Calculations with PBE (VASP) are used to find the biaxial strain in the (001) plane that brings the volume per atom of La2Au3Sb (Pmm2) to 26.13 Å³, within 0.02 Å³. Calculations are available only at the following settings: -0.5, 0, +0.5 and +1 %.

The search starts at 0 %, giving 26.00 Å³. The result so far is too low. Given that stretching a crystal usually gives it more volume, +0.5 % is chosen next and yields 26.14 Å³. Result: +0.5 %, giving 26.14 Å³ (target 26.13 Å³). Total: two runs. Interpolation between runs gives exactly 26.13 Å³ at about +0.464 %.